Target substitution energy: 4.29 eV, within 0.10 eV. Candidates: 11 point defects in crystals that contain vanadium. Calculated one by one, HSE06, the unnamed code.

Known from earlier runs: the distance to the site's neighbours of each candidate. See the table.

```json
[
  {"candidate": "V", "crystal structure": "bcc", "defect": "Ti-doped, cell of 32 atoms", "mean distance to neighbours (Å)": 2.66},
  {"candidate": "LuVO4", "crystal structure": "I4_1/amd", "defect": "S-doped, cell of 36 atoms", "mean distance to neighbours (Å)": 2.05},
  {"candidate": "V3Ge", "crystal structure": "Pm-3n", "defect": "Sn-doped, cell of 32 atoms", "mean distance to neighbours (Å)": 2.74},
  {"candidate": "V3Sn", "crystal structure": "Pm-3n", "defect": "Mo-doped, cell of 32 atoms", "mean distance to neighbours (Å)": 2.87},
  {"candidate": "VPt3", "crystal structure": "Cu3Au type", "defect": "Ag-doped, cell of 32 atoms", "mean distance to neighbours (Å)": 2.78},
  {"candidate": "V5S4", "crystal structure": "I4/m", "defect": "I-doped, cell of 27 atoms", "mean distance to neighbours (Å)": 2.65},
  {"candidate": "V5Mo", "crystal structure": "P-3m1", "defect": "Hf-doped, cell of 36 atoms", "mean distance to neighbours (Å)": 2.74},
  {"candidate": "CaV2O5", "crystal structure": "Pmmn", "defect": "N-doped, cell of 32 atoms", "mean distance to neighbours (Å)": 1.57},
  {"candidate": "V2AuPdS4", "crystal structure": "P-3m1", "defect": "Mn-doped, cell of 32 atoms", "mean distance to neighbours (Å)": 2.28},
  {"candidate": "BiVO4", "crystal structure": "I4_1/amd", "defect": "S-doped, cell of 36 atoms", "mean distance to neighbours (Å)": 2.13},
  {"candidate": "VB2", "crystal structure": "P6/mmm", "defect": "N-doped, cell of 24 atoms", "mean distance to neighbours (Å)": 1.63}
]
```

Earlier results on point defects in crystals that contain vanadium: as the distance to the site's neighbours rises, the substitution energy mostly falls. A larger distance to the site's neighbours usually means a lower substitution energy. This guides which candidate to try.

Hf-doped V5Mo first. Result: 1.19 eV. Too low a result points to a smaller distance to the site's neighbours, and N-doped VB2, at 1.63 Å, is calculated next, yielding 4.27 eV. This crystal is the one we wanted. Search done after two runs.